Question: at which biaxial strain in the (0001) plane does the volume per atom of Si3Ge3N8 (P-6) reach 11.737 Å³, within 0.040 Å³? We answer this with PET-OMAD-S calculations in UPET 0.3.1. The list of possible settings is fixed: -2, -1, 0, +1 and +2 %. Runs at other settings are not possible.

The search begins at 0 %, with a result of 11.379 Å³. So far the result is too low. From physics, stretching a crystal usually gives it more volume. The next setting is chosen on the side this points to. +1 % gives 11.557 Å³. The last two runs suggest, by a straight line, a setting of about +2.0 %. The closest we can use is +2 %. It gives 11.741 Å³. That is within the tolerance of the target. The search ends here.

Here is the full list of runs. The order is the order in which they were made.

```
strain (%)  volume per atom (Å³)
0                         11.379
1                         11.557
2                         11.741
```